Which biaxial strain in the (0001) plane gives WTeS (R3m) a volume per atom of 20.85 Å³, within 0.02 Å³? Runs with PET-MAD-S 1.6+D3(BJ) in UPET settle the question. Calculations are available only at the following settings: -1.5, -1, -0.5 and 0 %.

At 0 %, the first run yields 21.12 Å³. The result is too high, and because stretching a crystal usually gives it more volume, the next setting is -0.5 %. It yields 20.99 Å³.

By a linear estimate, the target lies at about -1.04 %. The next run uses the nearest available setting, -1 %, and gives 20.85 Å³. The value falls inside the tolerance around the target, 20.85 Å³, and the search ends.

The runs appear in the table below in the order in which they were carried out.

<table>
<tr><th>strain (%)</th><th>volume per atom (Å³)</th></tr>
<tr><td>0</td><td>21.12</td></tr>
<tr><td>-0.5</td><td>20.99</td></tr>
<tr><td>-1</td><td>20.85</td></tr>
</table>